### Finding the biaxial strain in the (010) plane that gives ZnCd3Se4 (Cm) a target in-plane stress

Using SevenNet-0 in SevenNet 0.13.0, we seek the biaxial strain in the (010) plane for which the in-plane stress of ZnCd3Se4 (Cm) comes to 1.311 GPa, allowing a tolerance of 0.100 GPa. Runs were possible at -2, -1, +1 and +2 % and at no other settings, which limits the question to these points.

At -2 %, the initial run gives -1.210 GPa. The value so far was too low. Because more stretching needs more tensile stress, the next run used +1 %, which gave 0.670 GPa. From the last two runs, a linear estimate puts the target at roughly +2.0 %. At +2 %, the closest setting available, the result is 1.369 GPa. After three runs, the setting +2 % gives 1.369 GPa, which meets the target of 1.311 GPa.